The task is to pick out, from 11 crystals that contain tantalum, one that has a maximum zone-centre phonon frequency without LO shift of 577.9 cm⁻¹ within 20.0 cm⁻¹. We calculate the maximum zone-centre phonon frequency without LO shift for a single candidate at a time with PET-OMAD-S, run in UPET 0.3.1. The table below lists the bulk modulus of all candidates, taken from calculations done earlier.

\begin{tabular}{lrr}
\hline
candidate & structure & bulk modulus (GPa) \\
\hline
Ba2TaGaO6 & P4/mmm & 153 \\
TiTaAl5W & P4/mmm & 131 \\
Hf2TaC3 & Immm & 257 \\
Ta5MoN6 & Pmm2 & 322 \\
Li2TaVSe6 & R3 & 44 \\
Ta2MoSi6 & C222 & 184 \\
TaAl2W5 & P-4m2 & 233 \\
TaAs2 & C2/m & 135 \\
YTaGa3Ag3 & P-4m2 & 99 \\
TaVCN & P31m & 291 \\
TiTaN & P31m & 225 \\
\hline
\end{tabular}

We can let earlier results guide the search. Among crystals that contain tantalum, those with a higher bulk modulus have mostly also shown a higher maximum zone-centre phonon frequency without LO shift.

We begin with Hf2TaC3, whose maximum zone-centre phonon frequency without LO shift comes out as 645.7 cm⁻¹.

The result is too high. Following our rule, we turn to TiTaN, which has a lower bulk modulus of 225 GPa, and obtain 595.9 cm⁻¹.

Since this result falls within the tolerance, we have found the crystal that matches 577.9 cm⁻¹, after two runs.